Which of 8 crystals of space group Imm2 has a maximum zone-centre phonon frequency without LO shift of 521.70 cm⁻¹, within 4.00 cm⁻¹? The maximum zone-centre phonon frequency without LO shift is calculated with Tersoff in LAMMPS for one candidate at a time. Earlier calculations provide the volume per atom for every candidate, as collected in the following table.

| candidate | volume per atom (Å³) |
|---|---|
| SiGe2 | 21.7 |
| Si7Ge3 | 20.8 |
| Si3Ge | 20.6 |
| Si5Ge | 20.4 |
| Si9Ge | 20.3 |
| SiGe5 | 22.2 |
| Si9C | 17.6 |
| Si2Ge | 20.8 |

Among crystals of space group Imm2, a larger volume per atom has mostly gone with a lower maximum zone-centre phonon frequency without LO shift in earlier results, and this guides the search.

First comes SiGe2, with a maximum zone-centre phonon frequency without LO shift of 443.01 cm⁻¹. Next, because the value is too low, comes Si7Ge3, whose volume per atom of 20.8 Å³ is smaller. Its result is 524.69 cm⁻¹. Since this is within the tolerance of the target value, this crystal is the one that was looked for, found after two runs.